At which strain along [001] under uniaxial stress does the volume per atom of Si2GeC (Cmm2) come to 15.349 Å³ within 0.005 Å³? This was determined from a series of MACE-MPA-0 calculations performed with MACE 0.3.16. Runs are available at 0, +1, +2 and +3 % and at no other settings.

A calculation at 0 % gives a value of 15.314 Å³. Because stretching a crystal usually gives it more volume, a result that is too low points towards +1 %. The calculation at that setting gives 15.350 Å³. This meets the target within the tolerance, and the search is therefore complete. Interpolated between the calculated settings, the exact value 15.349 Å³ lies at approximately +0.97 %.